The question for Ni3O4 (Fd-3m) is this: at which share of Ni replaced by Cu does its lattice parameter a come to 8.2111 Å, within 0.0100 Å? Calculations with PBE in VASP 6.6.1 will tell us. Here the choice is limited: a run can be performed at 0, 33.3, 83.3 and 100 %, and at no other setting.

We begin at 100 %, where the calculation yields 8.3384 Å.

A value that is too high at an end of the range tells us which way to go, since settings exist on one side only. The next step is 33.3 %, and this run gives 8.2060 Å. That falls within the tolerance, so no further runs are needed, and the search is complete after two runs.